Candidates are 9 point defects in crystals that contain barium. Want defect formation energy at 5.4 eV, within 0.6 eV. LDA in VASP, one at a time. Each candidate already has a calculated outward shift of the neighbours. The values are below.

```
candidate     crystal structure                                                                               defect  mean outward shift of neighbours (Å)
BaCuP                  P6_3/mmc                                                         Ba vacancy, cell of 23 atoms                                 −0.02
Ba2ZrTiO6                 Fm-3m                                                         Zr vacancy, cell of 39 atoms                                  0.10
Ba2TiSnO6                 Fm-3m                                                          O vacancy, cell of 29 atoms                                  0.00
Ba2CaOsO6                 Fm-3m                                                  Ca-on-Ba antisite, cell of 30 atoms                                 −0.03
Ba2LiOsO6                 Fm-3m                                                          O vacancy, cell of 29 atoms                                  0.14
Ba2SrTi3O9                 P4mm                                           Ti vacancy (site 2 of 3), cell of 29 atoms                                  0.12
Ba2Sr2RuMoO8               Amm2                                           Ba vacancy (site 2 of 2), cell of 27 atoms                                  0.05
BaAl4                    I4/mmm  Al vacancy (5-fold site), +1.5% biaxial strain in the (001) plane, cell of 24 atoms                                 −0.17
Ba2CaWO6                   I4/m                                            O vacancy (4-fold site), cell of 29 atoms                                  0.10
```

Among point defects in crystals that contain barium, earlier results link a larger outward shift of the neighbours to a higher defect formation energy in most cases. The choice follows this.

First candidate: the O vacancy in Ba2TiSnO6. Defect formation energy: 4.4 eV.

Under target, so larger outward shift of the neighbours next. Candidate the Zr vacancy in Ba2ZrTiO6, outward shift of the neighbours 0.10 Å. Result: 16.2 eV.

Over target, so smaller outward shift of the neighbours next. Candidate the Ba vacancy in Ba2Sr2RuMoO8, outward shift of the neighbours 0.05 Å. Result: 5.0 eV.

That matches the target of 5.4 eV. This is the crystal we looked for.